## Which pressure gives Sc4AlN5 (I4/mmm) the lattice parameter a I want

Goal: a lattice parameter a of 3.104 Å for Sc4AlN5 (I4/mmm), within 0.002 Å, by adjusting the pressure. Calculations: PBEsol, VASP 6.6.1. I have 0, 2.5, 5, 7.5 and 10 GPa to choose from when setting up runs, and nothing in between.

At 0 GPa the result is 3.127 Å. The result so far is too high. Since pressure usually shortens the lattice parameters, I moved to 5 GPa, which gives 3.103 Å.

This lies within the tolerance, which ends the search after two runs. If I interpolate between runs, the setting for exactly 3.104 Å is about 4.79 GPa.